Adjusting the pressure to obtain a given Fermi velocity in Sb (Pm-3m)

At which pressure does the Fermi velocity of Sb (Pm-3m) come to 16.33 ×10⁵ m/s, within 0.02 ×10⁵ m/s? I answered this with calculations using LAK in VASP 6.6.1. Only 0, 1, 2 and 3 GPa can be used as settings.

The first run, at 1 GPa, gives 16.20 ×10⁵ m/s. Because the result is too low and a single point gives no direction, the next run was at 2 GPa. It yields 16.33 ×10⁵ m/s. This is within the tolerance of the target, so I stopped the search here.